The aim is to find, among 13 crystals that contain caesium, one with a bulk modulus of 33.32 GPa to within 2.00 GPa. Candidates are calculated one after another using PET-OMat-S in UPET.

For each candidate, the mean nearest-neighbour distance is known from earlier calculations and is given here.

| candidate | structure | mean nearest-neighbour distance (Å) |
|---|---|---|
| Cs4PBr | R-3m | 3.56 |
| CsLaSi4 | Pmmm | 2.73 |
| Cs3NbAl2Si3 | P-62m | 3.00 |
| Cs5Cd2As3 | I4/mmm | 3.42 |
| CsLiCoF4 | P4/mmm | 2.20 |
| CsAlC2O6 | R-3 | 1.54 |
| CsRbSn2Br6 | P4/mmm | 3.18 |
| CsLuScAsC | P4_2mc | 2.63 |
| CsFeNiAs2 | I-4m2 | 2.60 |
| CsYCr2O6 | P4/mmm | 2.09 |
| CsLaSn2S6 | P4/mmm | 2.73 |
| CsCd4P3 | P4/mmm | 2.82 |
| Cs2MnFeS4 | Imm2 | 2.51 |

Previous results show a trend within crystals that contain caesium: a larger mean nearest-neighbour distance mostly goes with a lower bulk modulus. The search uses this to choose.

1. The search starts with CsCd4P3, whose bulk modulus is found to be 26.88 GPa.
2. The value is below the target. Moving to a smaller mean nearest-neighbour distance, the search turns to CsLaSi4 (2.73 Å), which gives 34.51 GPa.

In total two runs were needed to find the crystal that was looked for.